At which share of In replaced by Y does the volume per atom of Ga3InN4 (Pm) come to 13.287 Å³, within 0.030 Å³? This was determined from PET-OMat-S calculations in UPET. The available settings are limited to 0, 33.3, 66.7 and 100 %.

Starting at 0 %, the result is 12.775 Å³. 33.3 % was taken next, giving 12.948 Å³. This follows because the first run, made at an extreme setting, was too low, so only settings on one side were left. A straight line through the last two runs reaches the target at about 99 %. The nearest available setting is 100 %, which gives 13.306 Å³. This falls within the tolerance, so the search is complete after three runs.